Question: at which share of Rb replaced by Cs does the volume per atom of RbI (rock salt) reach 52.69 Å³, within 0.40 Å³? Calculations with PBEsol in VASP are used to answer it. Only the following settings can be checked: 0, 25, 50, 75 and 100 %.

Run 1 was made at 100 % and gave 55.96 Å³. The first run used the setting at one end of the range, and its value came out too high. Only settings on one side remain, so 50 % is next. It gives 52.66 Å³. This lies within tolerance of the target of 52.69 Å³, and the search ends after two runs.